## Which share of Se replaced by S gives Y4P2Se3 (P-43m) the maximum zone-centre vibration frequency we want?

For Y4P2Se3 (P-43m), which share of Se replaced by S gives a maximum zone-centre vibration frequency of 364.1 cm⁻¹, within 3.0 cm⁻¹? I find out by running PET-MAD-S 1.6 calculations in UPET. Keep in mind that the calculations cover just 0, 33.3, 66.7 and 100 %. Values in between were not computed.

My first run, at 66.7 %, gives 372.8 cm⁻¹. This is too high, and one run does not tell me which way to go. So I make a second run at 100 %, which gives 382.2 cm⁻¹. A straight line through the last two runs reaches the target at about 36 %. The nearest setting available is 33.3 %, and it gives 365.1 cm⁻¹. That is within the tolerance, which ends the search.